Which of 11 films with (001) faces has an electron affinity of 4.326 eV, within 0.100 eV? The electron affinity is calculated with PBEsol in GPAW, one candidate at a time.

For each candidate, the band gap comes from earlier calculations. They are listed below.

\begin{tabular}{lrrr}
\hline
candidate & crystal structure & film & band gap (eV) \\
\hline
HfTiO4(001) & P2/c & 5.0 Å & 2.85 \\
MgS(001) & rock salt & 7.8 Å & 2.75 \\
HfO2(001) & rutile & 11.2 Å & 3.52 \\
SrPbF4(001) & – & 8 Å, Sr at the surface & 4.41 \\
LiScTe4(001) & P2\_1/c & 7.0 Å & 0.57 \\
PtI2(001) & P2\_1/c & 13.4 Å & 0.60 \\
PtS2(001) & Pnnm & 3.7 Å & 0.80 \\
BaBr2(001) & Pnma & 14.8 Å & 4.35 \\
Li2Cu4S3(001) & – & 8 Å, Li at the surface & 0.46 \\
KBrO4(001) & I4\_1/a & 13.0 Å & 3.11 \\
Sr2PbSe3(001) & – & 9 Å, Sr at the surface & 1.17 \\
\hline
\end{tabular}

Past calculations on films with (001) faces point to a trend. A larger band gap mostly comes with a smaller electron affinity. This guides the choice of candidates.

1. We start with Sr2PbSe3(001). The calculation gives 2.961 eV.
2. The result falls short. We turn to a crystal with a smaller band gap: LiScTe4(001), at 0.57 eV. Its result is 4.300 eV.

The result falls within the tolerance. This is the crystal the search set out to find.